Finding a crystal with a wanted formation energy among crystals that contain manganese

Here we look for a crystal with a formation energy of -2.2171 eV/atom, within 0.1000 eV/atom, among 11 crystals that contain manganese. One candidate at a time is calculated with PBEsol using VASP.

The table below collects the mean nearest-neighbour distance for all candidates, known from earlier calculations.

```
candidate   structure  mean nearest-neighbour distance (Å)
Mn3InC          Pm-3m                                 2.09
Mn3GaCo3Pb       P4mm                                 2.50
SrMnWO6          P312                                 1.97
MnNi2Cu2       I4/mmm                                 2.47
NbMnSi2          P2_1                                 2.38
MnGa            P2_13                                 2.45
Na2Ta3MnO8        R3m                                 2.05
MnNi           P4/mmm                                 2.48
Ba3Mn2O8         R-3m                                 1.91
MnFe5Co4       P4/mmm                                 2.42
NbMn             Cmmm                                 2.55
```

Earlier results for crystals that contain manganese show that those with a larger mean nearest-neighbour distance mostly have a higher formation energy. We can use this to guide the choice.

First on the list is Mn3InC, which gives a formation energy of -0.0473 eV/atom.

That is too high, so next is a crystal with a smaller mean nearest-neighbour distance: Ba3Mn2O8, at 1.91 Å. It gives -2.4184 eV/atom.

Next, we draw a straight line through the last two results. It meets the target near a mean nearest-neighbour distance of 1.93 Å, so we take SrMnWO6, the closest remaining candidate at 1.97 Å, and get -2.3723 eV/atom.

Because the result is too low, we choose Na2Ta3MnO8, whose mean nearest-neighbour distance of 2.05 Å is larger. Its result is -2.2766 eV/atom.

This crystal matches the target, which ends the search after four runs.